Pressure required for a given density of HfZnP2 (R3m)

The aim is to find the pressure at which the density of HfZnP2 (R3m) reaches 6.084 g/cm³, within 0.020 g/cm³. This is determined with PBEsol calculations in GPAW. Runs are available at 0, 1, 2 and 4 GPa and at no intermediate or further settings.

A first run at 0 GPa results in 5.758 g/cm³. Because pressure raises the density, a value that is too low indicates which side to search. The next setting was 1 GPa, and the result was 5.840 g/cm³. From the last two runs, a linear estimate gives roughly 4.0 GPa. The next run is therefore at 4 GPa, the nearest possible setting, and gives 6.071 g/cm³. This meets the target within the tolerance. The search stops here, with three runs made in total.

The following table gives every run described above, in the order performed.

| pressure (GPa) | density (g/cm³) |
|---|---|
| 0 | 5.758 |
| 1 | 5.840 |
| 4 | 6.071 |